The search covers 12 crystals of space group C2/m that contain nitrogen, with a target formation energy of -1.554 eV/atom and a tolerance of 0.060 eV/atom. Calculations are made with PBE in VASP, one candidate at a time.

For each candidate, the mean nearest-neighbour distance from previous calculations is shown in the table below.

| candidate | mean nearest-neighbour distance (Å) |
|---|---|
| Sc5PN4 | 2.2372 |
| Sc4BN5 | 2.0815 |
| HfTa2W4N7 | 2.1528 |
| ScB2N3 | 1.5828 |
| Sc5AlN6 | 2.2022 |
| Zr2Nb3N5 | 2.2085 |
| Y2Sc4AlN7 | 2.2324 |
| Sc3B2N5 | 1.8658 |
| YSc9Ga2N12 | 2.2100 |
| Sc2AlInN4 | 2.1760 |
| SiGe3Sn2N8 | 1.9747 |
| MgSnC2N4 | 1.5214 |

In choosing among the candidates, use is made of the observation that, for crystals of space group C2/m that contain nitrogen, a larger mean nearest-neighbour distance mostly goes with a lower formation energy. A formation energy of -0.515 eV/atom is obtained for HfTa2W4N7, the first candidate. The result is too high. Y2Sc4AlN7, whose mean nearest-neighbour distance is larger at 2.2324 Å, follows and gives -1.640 eV/atom. The result is too low. Zr2Nb3N5, whose mean nearest-neighbour distance is smaller at 2.2085 Å, follows and gives -1.315 eV/atom. Too high. A larger mean nearest-neighbour distance is chosen next, that of YSc9Ga2N12 (2.2100 Å), which yields -1.523 eV/atom. The search ends with YSc9Ga2N12, whose value of -1.523 eV/atom meets the target of -1.554 eV/atom after four runs.